A search was made for the biaxial strain in the (0001) plane that brought the mean nearest-neighbour distance of SrCaMg4 (P6_3mc) to 3.194 Å, within 0.006 Å, using calculations with PET-OMat-S in UPET. No settings other than -4.5, -3, -1.5 and 0 % could be used for the runs.

The search began at 0 %, where the result was 3.313 Å. The current value was too high, and because stretching a crystal usually moves its atoms apart, the search turned to the side this implied. At -3 % the result was 3.233 Å. Drawing a straight line through the two most recent results gave an estimate of about -4.5 %. At -4.5 %, the nearest setting available, the value was 3.192 Å. This value satisfied the tolerance set for the target, and the search finished after three runs in total.